Our goal here is a mean nearest-neighbour distance of 1.9066 Å for AlGa2N3 (Imm2), within 0.0005 Å. We vary the strain along [010] under uniaxial stress and calculate each setting with r2SCAN+rVV10+SOC in the unnamed plane-wave code. The runs are limited to -1, 0, +1 and +2 %, and nothing in between.

We begin with 0 %, which gives 1.9035 Å. Right now we are too low. Here the physics helps: stretching a crystal usually moves its atoms apart. That points us to +2 %, which gives 1.9099 Å. If we draw a straight line through the last two points, it reaches the target near +1.0 %. We run the closest available setting, +1 %, and get 1.9068 Å. We are within the tolerance now, so we can stop. In total it takes three runs.

The table below lists every run from above, in the order we ran them.

```
strain (%)	mean nearest-neighbour distance (Å)
0	1.9035
2	1.9099
1	1.9068
```